Our goal is a volume per atom of 10.428 Å³ for ZrTi3N4 (Cmmm), within 0.008 Å³, and the setting we can change is the strain along [100] under uniaxial stress. We find it by running PBE calculations in Quantum ESPRESSO 7.5. Only the following settings are open to us for calculations: 0, +1, +2 and +3 %. Any answer must come from one of these.

We begin at 0 %. This first run gives 10.315 Å³.
At this point the result is too low. Here a basic fact helps us: stretching a crystal usually gives it more volume. Following it, we choose +1 % for the next run and obtain 10.369 Å³.
A linear estimate from the last two runs puts the target at about +2.1 %. The nearest setting we can use is +2 %, which gives 10.425 Å³.
This is close enough to the target of 10.428 Å³, so the search ends after three runs.